### Identification of a crystal of prescribed minimum direct gap among crystals that contain silicon

Which of 8 crystals that contain silicon has a minimum direct gap of 2.31 eV, within 0.09 eV? The minimum direct gap is calculated with PBEsol in CP2K, one candidate at a time. All crystal structures had first been relaxed with r2SCAN before the values were calculated.

The following table gives the mean atomic mass, already known, for every candidate.

| candidate | structure | mean atomic mass (u) |
|---|---|---|
| HfZn2SiO6 | P2_1/c | 43.3 |
| Y2SiGeO7 | Cm | 35.5 |
| Zn2SiSnO6 | R3 | 37.4 |
| Zr2SiGeO8 | Imm2 | 34.3 |
| Y12SiO20 | I23 | 42.9 |
| Si2GeO6 | C2 | 25.0 |
| Ca2SiO4 | Pnma | 24.6 |
| Hf3Si3N8 | P-6 | 52.3 |

Earlier results for crystals that contain silicon show that a higher mean atomic mass mostly goes with a smaller minimum direct gap. This is used to guide the choice of candidates.

Starting with HfZn2SiO6, the result is 3.24 eV. Since the result is too high, a higher mean atomic mass is required. The candidate Hf3Si3N8 (52.3 u) gives 2.25 eV. This is the crystal that was sought, and the search ends after two runs.